We looked for the strain along [001] under uniaxial stress at which the density of Pt3IrSi4 (Pm) comes to 12.36 g/cm³, give or take 0.01 g/cm³. All runs were done with PBE in VASP. We only have calculations at -3, -2, -1 and 0 %, so those are the settings to choose from.

Starting at 0 %, we get 12.24 g/cm³. The value so far is too low. Since stretching a crystal usually lowers its density, the next setting to try is -2 %, which gives 12.33 g/cm³. The last two points, joined by a straight line, hit the target at about -2.7 %. At -3 %, the nearest setting on offer, the result is 12.37 g/cm³. This lands within the tolerance around the target of 12.36 g/cm³, so no further runs are needed.